**Setting strain along [001] under uniaxial stress so that MgTe (zinc blende) has the wanted volume per atom**

At which strain along [001] under uniaxial stress does the volume per atom of MgTe (zinc blende) reach 33.87 Å³, within 0.01 Å³? We answer this with r2SCAN calculations in the unnamed code. The settings available for the runs are -1, 0, +1 and +2 %, and no others.

At 0 %, the first result is 33.78 Å³. The current value is too low. From physics, stretching a crystal usually gives it more volume. That points us to +1 %, and the run gives 33.85 Å³. The value moved toward the target without reaching it, so we continue to +2 % and get 33.92 Å³. No setting meets the tolerance. The target 33.87 Å³ falls between +1 % and +2 %, two neighbouring settings, and the closer of the two is +1 % at 33.85 Å³. Interpolating linearly between them gives about +1.3 %.

All runs so far are collected in the following table, in chronological order.

| strain (%) | volume per atom (Å³) |
|---|---|
| 0 | 33.78 |
| 1 | 33.85 |
| 2 | 33.92 |